To determine the biaxial strain in the plane normal to [001] at which Co2Si (P4/nmm) attains a volume per atom of 11.40 Å³, within 0.03 Å³, a series of PBEsol calculations was carried out in the unnamed plane-wave code. Calculations are available only at -1.08, 0, +0.31 and +2.89 %, so the search is confined to these settings.

The search begins at 0 %, where the value is 11.01 Å³.

It is known that stretching a crystal usually gives it more volume. As the result so far was too low, the search continued with +2.89 %, yielding 11.39 Å³.

That result falls within the tolerance, which brought the search to an end.